Here it is shown how the pressure can be found at which the lattice parameter b of TaIrO4 (P2_1/c) equals 4.9061 Å to within 0.0050 Å. Each run is a calculation with PBEsol in the unnamed code. Runs are restricted to a fixed set of settings, namely 0, 5, 10, 15 and 20 GPa.

First, the calculation is run at 0 GPa, giving 4.9315 Å. The result obtained so far is too high. This can be corrected by using the fact that pressure usually shortens the lattice parameters. On that basis 10 GPa is chosen, giving 4.8777 Å. A linear estimate from the last two runs puts the target at about 4.7 GPa. Since the nearest setting that can be used is 5 GPa, the next run is made there. It gives 4.9039 Å. The required accuracy has been reached, and the search is finished with three runs.